# Finding the number of layers that gives MoS2 (R3m) the wanted minimum direct gap

I want to find the number of layers at which MoS2 (R3m) has a minimum direct gap of 1.4 eV, to within 0.1 eV. The runs use LDA in Quantum ESPRESSO 7.5. These calculations start from structures relaxed earlier with PBE+D3(BJ). The calculations can be set up at 1, 2, 3 and 5 layers, and at no other settings.

First run: at 3 layers, the value is 1.6 eV.

The value is too high, but one point does not show the direction. I try 5 layers next, which gives 1.4 eV.

That is close enough to the target of 1.4 eV, and the search stops after two runs.